For ZnCdTe2 (R3m), which pressure gives a maximum zone-centre phonon frequency without LO shift of 177.96 cm⁻¹, within 0.70 cm⁻¹? We answer this with calculations in VASP 6.6.1, using PBE. A run may be requested at 0, 0.5, 1 and 2 GPa, but not at any other setting.

The search starts at 0 GPa. The result there is 163.68 cm⁻¹.
With the first run already at an end of the range and its value too low, there was just one direction left to go. Moving that way to 0.5 GPa gave 166.82 cm⁻¹.
A linear estimate from the last two runs puts the target at roughly 2.27 GPa. We therefore run at 2 GPa, the closest available setting, and obtain 177.59 cm⁻¹.
That is close enough to the target to count, and the search ends here.